This section searches for the biaxial strain in the (0001) plane that brings the in-plane stress of RbLaAsCl (R3m) to 0.28 GPa, to within 0.06 GPa, using PBE+D3(BJ) calculations in CP2K. For this question the available settings are -1, -0.5, +0.5 and +1 %. No other values can be computed.

The search starts at -1 %, with a result of -0.62 GPa.
Here the value is too low, and more stretching needs more tensile stress. This points to +0.5 % as the next setting, which yields 0.30 GPa.
The result lies within the tolerance, and the search stops here.